## Biaxial strain in the (001) plane as a control on the product of resistivity and mean free path of ZrRu (CsCl type)

At which biaxial strain in the (001) plane would the product of resistivity and mean free path of ZrRu (CsCl type) come to 15.527 ×10⁻¹⁶ Ω m², within 0.200 ×10⁻¹⁶ Ω m²? We answered this with r2SCAN runs in the unnamed code. The search was limited to the settings for which runs were possible, namely -3, -1.5, 0, +1.5 and +3 %.

At 0 %, the first result was 17.437 ×10⁻¹⁶ Ω m². The result exceeded the target. To find the direction, a second run followed at +3 %, which gave 19.254 ×10⁻¹⁶ Ω m². Following a straight line through the previous two runs to about -3.2 %, we ran at the nearest setting, -3 %, and obtained 15.398 ×10⁻¹⁶ Ω m². This met the target of 15.527 ×10⁻¹⁶ Ω m² within the tolerance after three runs in total.